Calculations with r2SCAN+rVV10, done in VASP, are used to find the number of layers at which the minimum direct gap of SnSe2 (CdI2 type) comes to 1.147 eV, within a tolerance of 0.010 eV. All geometries had been relaxed with PBE+D3(BJ) prior to the calculations reported here. For reference, the available settings are 1, 2, 3 and 4 layers, and no others.

Starting at 3 layers, the calculation gives 1.202 eV. With the value too high and only one point so far, we add a run at 1 layer, which gives 1.397 eV. The value moved away from the target. We therefore turn to 4 layers, on the other side, which gives 1.152 eV. That is close enough to the target of 1.147 eV, and the search stops here.